This search covers 9 crystals that contain gallium. The goal is an elastic constant C12 of 55.30 GPa, within 3.00 GPa. Candidates are calculated one at a time with r2SCAN in the unnamed code. The table below lists the formation energy of each candidate from earlier calculations.

| candidate | formation energy (eV/atom) |
|---|---|
| GaInCu2O4 (P-3m1) | −1.3639 |
| GaInCdSe4 (I-4) | −0.7445 |
| Mg2GaAgSe4 (I-42m) | −1.0010 |
| GaInSb2 (P-4m2) | −0.2205 |
| MgGa2Te4 (I-4) | −0.5990 |
| Sc5GaN6 (P-3m1) | −1.8457 |
| GaInAg2S4 (I-4) | −0.6243 |
| Th2GaH4 (I4/mcm) | −0.5908 |
| YGaN2 (P4/mmm) | −0.7924 |

Among crystals that contain gallium, a higher formation energy mostly goes with a lower elastic constant C12. This is known from earlier results. It guides the choice of candidates.

1. Sc5GaN6 is calculated first. Its elastic constant C12 is 123.62 GPa.
2. The last result is too high. We therefore try YGaN2, whose formation energy of −0.7924 eV/atom is higher. This gives 63.45 GPa.
3. The last two results give a linear estimate. The target should lie at a formation energy of about −0.6497 eV/atom. Among those left, GaInAg2S4 is closest at −0.6243 eV/atom. It yields 56.54 GPa.

The tolerance is met. We have found the crystal we were looking for.